This search targets a mean nearest-neighbour distance of 2.239 Å, within 0.002 Å, for Zr6CN3 (R3). The variable is the biaxial strain in the (0001) plane, and PBE calculations in Quantum ESPRESSO supply each value. Runs are available at -4.5, -3, -1.5 and 0 % and at no other settings.

We begin at 0 % and obtain 2.275 Å. The search now has a value that is too high. Because stretching a crystal usually moves its atoms apart, it turns to -3 %, and this run produces 2.250 Å. The two most recent runs define a straight line that meets the target at about -4.3 %. The run at -4.5 %, the nearest available setting, gives 2.240 Å. The value now falls within the tolerance, which ends the search after three runs.